## Mean nearest-neighbour distance of WMo3Se8 (Pmm2) as a function of share of Mo replaced by Zr

To find the share of Mo replaced by Zr that gives WMo3Se8 (Pmm2) a mean nearest-neighbour distance of 2.589 Å (within 0.005 Å), we ran a series of rev-vdW-DF2 calculations in VASP. For this question, the choice is limited to 0, 33.3, 66.7 and 100 %, since those are the only settings at which runs are possible.

A first calculation at 0 % returns 2.541 Å. We began at the edge of the range of settings, and the value fell short. The search can only continue on the remaining side, and the next candidate is 66.7 %, giving 2.590 Å. That meets the target within the tolerance, which ends the search after two runs.